**Tuning the strain normal to the plane of CoRu5Sn6 (C2/m) by biaxial strain in the (001) plane**

The question for CoRu5Sn6 (C2/m) is which biaxial strain in the (001) plane puts its strain normal to the plane at 3.32 %, allowing 0.30 % either way. We find out with PBEsol calculations in the unnamed code. Calculations were possible only at -2.4, -1.2, +1.2 and +2.4 %.

At +1.2 %, the first calculation gives -1.47 %.

The value so far is too low. Since a crystal that is stretched in a plane usually gets thinner across it, the next setting should lie on the side that corrects this, so we try -2.4 %, which gives 3.19 %. The result is within the tolerance, so the search is complete after two runs in total.